## Screening crystals of space group R3c for a given transverse speed of sound

I looked for a crystal among 10 crystals of space group R3c with a transverse speed of sound of 3.74 km/s, within 0.06 km/s, calculating the transverse speed of sound for one candidate at a time with rigid-ion Morse in LAMMPS. Each candidate's mean atomic mass is known in advance, as shown in the table below.

\begin{tabular}{lr}
\hline
candidate & mean atomic mass (u) \\
\hline
MgSiO3 & 20.08 \\
CoSnO3 & 45.13 \\
ZnSiO3 & 28.29 \\
ZrMnO3 & 38.83 \\
CrFeO3 & 31.17 \\
MnSnO3 & 44.33 \\
MgTiO3 & 24.03 \\
ScAlO3 & 23.99 \\
ZrZnO3 & 40.92 \\
NiSnO3 & 45.08 \\
\hline
\end{tabular}

I picked the next candidate using a trend seen in earlier results for crystals of space group R3c, where those with a higher mean atomic mass mostly have a lower transverse speed of sound.

Starting with ZrMnO3, I obtain 4.22 km/s. Because this is too high, I picked CoSnO3 next, with a higher mean atomic mass (45.13 u). The calculation yields 3.79 km/s. The search therefore ends here, with this crystal as the one sought.